The task is to find, among 11 films that contain germanium, one with an ionisation energy of 5.096 eV within 0.100 eV. Candidates are calculated one after another using PBEsol in VASP. The geometries come from an earlier relaxation with LDA. The following table gives the band gap for each candidate, as found in earlier calculations.

```
candidate        crystal structure                     film  band gap (eV)
SiGeO4(100)                 Pmn2_1                    4.1 Å          0.525
Ge3Se2O4(101)                    –   7 Å, Se at the surface          0.676
GeO2(101)                        –    7 Å, O at the surface          1.216
Zn2Ge2As3P(110)                  –    8 Å, P at the surface          0.396
Si2Ge3Sn(010)                 Imm2          6.0 Å, H-capped          0.968
Cs2GeCl6(111)                    –  11 Å, Cs at the surface          2.274
GeTe(100)                        –  12 Å, Ge at the surface          0.353
CsLiGeCl6(111)                   –  11 Å, Li at the surface          1.930
Si3Ge(11-20)                  P3m1          5.8 Å, H-capped          2.068
CsAgGeCl6(111)                   –  11 Å, Ag at the surface          1.532
ZnGeAs2(110)                     –   8 Å, As at the surface          0.318
```

Among films that contain germanium, a larger band gap has mostly gone with a higher ionisation energy in earlier results. This helps us decide which candidate to try.

1. We start with ZnGeAs2(110). Its ionisation energy is calculated to be 4.900 eV.
2. To bring the value up, we pick a crystal with a larger band gap: Zn2Ge2As3P(110), at 0.396 eV. This gives 5.044 eV.

As this falls within the tolerance, the search ends with this crystal, after two runs in total.